Which of 15 crystals that contain germanium has a minimum direct gap of 2.5 eV, within 0.1 eV? The minimum direct gap was calculated for one candidate at a time with r2SCAN+rVV10 in the unnamed code. The crystal structures used here had previously been relaxed with PBEsol.

Each candidate is listed below together with its known mean atomic mass.

```
candidate   structure  mean atomic mass (u)
CrAg6GeS8          Pm                    64
Si2Ge              Cm                    43
Si5Ge3             Cm                    45
SiGe2SnO8         P-1                    35
HfSi4GeN8          Pm                    34
Sr2TiGeO6       P-3m1                    39
Ag6MoGeS8          Pm                    67
Ge2PbTe2Se         P1                   114
Li2WGeO6         P4/m                    37
Ge2SnTe2Se         P1                   100
Zr2TiGe3O9       Amm2                    39
MgTiGeO5         Amm2                    28
Hf3GeO8            C2                    61
Ag6WGeS8           Pm                    73
HfSiGe2O8          Pm                    40
```

Among crystals that contain germanium, a higher mean atomic mass has in earlier results mostly gone together with a smaller minimum direct gap, and the search makes use of this. The search begins with Sr2TiGeO6, which gives 2.9 eV. The value lies above the target. Si5Ge3, whose mean atomic mass is higher at 45 u, is therefore calculated next and gives 1.0 eV. The last two results define a straight line. It reaches the target at a mean atomic mass of about 40 u. Among those left, HfSiGe2O8 is closest, at 40 u, and gives 2.5 eV. The result falls within the tolerance, so this crystal is the one that was looked for, and the search ends after three runs.